# Search over strain along [001] under uniaxial stress for a target transverse strain in FePt3 (P4/mmm)

This search fixes the strain along [001] under uniaxial stress for which FePt3 (P4/mmm) reaches a transverse strain of -0.7 %, give or take 0.1 %. Calculations: SevenNet-0, SevenNet 0.13.0. The setup allows runs at -1.6, -0.8, +0.8 and +1.6 % and at no other settings.

Starting point -0.8 %. Result: 0.4 %.

So far the value is too high, and a crystal that is stretched in one direction usually shrinks across it. This points to +1.6 % as the next setting. It gives -0.7 %. This is within the tolerance, so the search stops here.